## Picking out one of the crystals that contain oxygen by its density

The task: find, among 12 crystals that contain oxygen, a crystal whose density is 5.6 g/cm³, within 0.2 g/cm³. Each candidate gets its own PBE+D3(BJ) calculation in the unnamed code. Below we list the mean atomic mass of the candidates, known beforehand.

| candidate | structure | mean atomic mass (u) |
|---|---|---|
| SnO | Pmn2_1 | 67.35 |
| Cd2Bi2BrClO4 | Pm | 82.21 |
| CdSn3O4 | Pmm2 | 66.57 |
| AsPO4 | Pnma | 28.32 |
| CO2 | I-42d | 14.67 |
| LiPO2 | P3m1 | 17.48 |
| Sn3PbO4 | I4mm | 78.42 |
| CaMg2HgO4 | R3m | 44.16 |
| Ta2W2O11 | R-3m | 60.37 |
| CrMoSO5 | Pm | 32.50 |
| CuScO2 | P4/mmm | 35.12 |
| ZnH2O2 | P-3m1 | 19.88 |

Among crystals that contain oxygen, a higher mean atomic mass mostly goes with a higher density, according to earlier results. This guides our next pick. We start with ZnH2O2, whose density comes out at 4.0 g/cm³. That is too low, so we turn to a crystal with a higher mean atomic mass: CaMg2HgO4, with 44.16 u. It gives 6.3 g/cm³. The last two results, on a straight line, place the target at a mean atomic mass near 36.77 u. CuScO2 lies closest with 35.12 u and gives 5.6 g/cm³. So this is the crystal we want. The search takes three runs in total.